The task is to determine the pressure that brings the melting point of Nb (bcc) to 3257.21 K within 30.00 K. All runs use PBEsol in VASP. Melting points come from a machine-learned potential, with a correction to PBEsol. The set of permitted settings is 0, 5, 10 and 15 GPa. Runs outside this set are not possible.

The search starts at 5 GPa, which gives 2821.29 K.

Since the result falls short of the target and a single point gives no direction, a probe at 15 GPa follows. It returns 3262.75 K.

This satisfies the tolerance, so no further runs are needed. Total: two runs.